Finding a crystal with a given transverse speed of sound among crystals that contain tin

Which of 13 crystals that contain tin has a transverse speed of sound of 2.22 km/s, within 0.07 km/s? We calculate the transverse speed of sound with MACE-MPA-0 in MACE 0.3.16, one candidate at a time. Earlier calculations provide the mean nearest-neighbour distance of all candidates, listed here.

```
candidate      structure  mean nearest-neighbour distance (Å)
Cu2PdSn           P2_1/m                               2.6385
Sr3SnO             Pm-3m                               2.7941
SiGe3Sn4N8            P1                               1.8966
ScCuSn2O6             R3                               2.0578
Fe3Ni3Sn2          P-6m2                               2.5383
Ac2ZnSn          Heusler                               3.4844
GeSn6C5             P31m                               2.2440
SiSn         zinc blende                               2.6073
Li2ZnSnS4         Pmn2_1                               2.3902
LiTbSn      half-Heusler                               2.8643
SnSb7                R3m                               2.9237
Mg3Sn           P6_3/mmc                               3.1565
HfSi2SnO8          I-4m2                               1.7228
```

Among crystals that contain tin, a larger mean nearest-neighbour distance has mostly gone with a lower transverse speed of sound in earlier results. This guides which candidate to try next.

We start with Ac2ZnSn, which gives 1.22 km/s. Because the last result is too low, the next choice is LiTbSn, a crystal with a smaller mean nearest-neighbour distance (2.8643 Å). It gives 2.20 km/s. That is within the tolerance, so the search ends with this crystal.